## Tuning the lattice parameter a of Cu6SeS5 (P3m1) by pressure

Goal: find the pressure that brings the lattice parameter a of Cu6SeS5 (P3m1) to 3.814 Å within 0.004 Å, using PBE calculations in SIESTA 5.4.2. For this check, calculations are possible at 0, 1.5, 3 and 4.5 GPa only, and I cannot add intermediate settings.

Starting point: 0 GPa, with a result of 3.862 Å.

The value so far is too high. Since pressure usually shortens the lattice parameters, I moved to 3 GPa, which gave 3.813 Å. That meets the target within tolerance. I ended the search after two runs.